To find the pressure at which Hg2TeO3 (Pma2) has a density of 8.67 g/cm³ (within 0.05 g/cm³), I ran PBE+D3(BJ) calculations in VASP 6.6.1. The set of possible settings is fixed: 0, 0.5, 1, 1.5 and 2 GPa.

I started at 0 GPa, which gives 7.97 g/cm³. So far the value is too low. The next setting follows from the fact that pressure raises the density, which points to 0.5 GPa. Its result is 8.23 g/cm³. The straight line through the two most recent points crosses the target at about 1.35 GPa. Running at 1.5 GPa, the nearest option, gives 8.70 g/cm³. That result is within the tolerance of the target, which ends the search.